For SiC (zinc blende), we look for the biaxial strain in the (001) plane that gives an in-plane stress of -9.5 GPa (within 0.9 GPa). Calculations with PBE in CP2K will tell us. Keep in mind that we cannot pick any setting we like. Runs exist for -2, -1, +1 and +2 % and nothing else.

Our starting point is -1 %. There the value is -4.5 GPa.

We are too high at the moment. Recall that more stretching needs more tensile stress. This points us to -2 %, which gives -9.3 GPa. The result lies within the tolerance. The search is over after two runs.